# Searching crystals of space group R3m for a chosen effective hole mass

The task: find, among 14 crystals of space group R3m, a crystal whose effective hole mass equals 0.29 mₑ to within 0.01 mₑ. LDA calculations in SIESTA handle one candidate at a time. Earlier calculations supply the band gap for all candidates. We list them in the table below.

| candidate | band gap (eV) |
|---|---|
| Ga3P3H2 | 1.346 |
| Mg5Se2S3 | 2.701 |
| Ga4InAs2P3 | 0.761 |
| Zn2HgS3 | 0.785 |
| CdZnS2 | 1.440 |
| InBiSe3 | 0.573 |
| MgHgTeSe | 0.338 |
| ZnCd3Te3Se | 0.420 |
| Zn5Te4Se | 0.816 |
| ScGeBiTe4 | 0.479 |
| Al5As3P2 | 1.273 |
| ZnTe | 1.303 |
| AlGaIn2P4 | 0.837 |
| Al4As3P | 1.312 |

Earlier results for crystals of space group R3m show that those with a larger band gap mostly have a larger effective hole mass. We use this to guide the choice. ZnTe comes first. Its effective hole mass is 0.20 mₑ. The value lies below the target, so the next candidate has a larger band gap: CdZnS2 at 1.440 eV, giving 0.35 mₑ. That is too high, so we take a crystal with a smaller band gap: Al4As3P, with 1.312 eV. It gives 0.27 mₑ. Since the value is too low, we choose Ga3P3H2, with a larger band gap of 1.346 eV, and obtain 0.29 mₑ. With this the target 0.29 mₑ is reached, and this crystal is our answer. The search uses four runs.